Which strain along [11-20] under uniaxial stress gives GaBAsN (P-6m2) a mean nearest-neighbour distance of 1.9033 Å? The tolerance is 0.0006 Å. Runs with PBE+D3(BJ) in VASP 6.6.1 settle this. Runs are available only at the following settings: -1, 0, +1 and +2 %.

The first run, at +2 %, gives 1.9052 Å.

The result up to now is too high. The relevant fact is that stretching a crystal usually moves its atoms apart. This points toward +1 %. At +1 % the value is 1.9036 Å. This lies within the tolerance, and the search ends.